**A search of crystals that contain molybdenum for a specified minimum direct gap**

We sought, among 14 crystals that contain molybdenum, a crystal with a minimum direct gap of 1.5 eV to within 0.1 eV. Candidates were calculated one after another with vdW-DF-cx using SIESTA. The structures entering these calculations had been optimized with rev-vdW-DF2.

The known values of the mean atomic mass for the candidates are given in the following table.

```
candidate   structure  mean atomic mass (u)
WMoTe2Se2        P3m1                 115.5
WMoTe3Se         P3m1                 123.6
WMoTe3S        Pmc2_1                 115.8
WMoTe4             Cm                 131.7
MoS2         P6_3/mmc                  53.4
MoO3           P2_1/m                  36.0
WMoS4           P-6m2                  68.0
MoTeSe         P6_3mc                 100.8
MoSe2        P6_3/mmc                  84.6
Mo4Te7S            Cm                 109.1
MoO3             Pnma                  36.0
MoTe2        P6_3/mmc                 117.0
WMo3Te6Se2         Cm                 116.3
W2Mo2Te7Se       P3m1                 127.6
```

Earlier results establish a tendency within crystals that contain molybdenum: those with a higher mean atomic mass mostly have a smaller minimum direct gap. The candidates were chosen with this in mind. For WMoTe3S, the first candidate, the calculation yields 0.8 eV. Since the result is too low, WMoS4, whose mean atomic mass is lower at 68.0 u, was calculated next, giving 1.5 eV. With the tolerance met, this crystal is identified as the one sought.